### Setting the lattice parameter a of LiZn (R-3m) by pressure

Task: find the pressure at which the lattice parameter a of LiZn (R-3m) reaches 2.5833 Å, within 0.0040 Å. Calculations use AM05 in SIESTA. Results can be obtained only for 0, 1.5, 3 and 6 GPa.

The first run is at 0 GPa. It gives 2.6578 Å. Current result: too high. From physics, pressure usually shortens the lattice parameters. So the search moves to 1.5 GPa. Result: 2.6408 Å. The last two points, joined by a straight line, hit the target near 6.6 GPa. Next run: 6 GPa. Result: 2.5838 Å. This is within the tolerance. The search ends after three runs.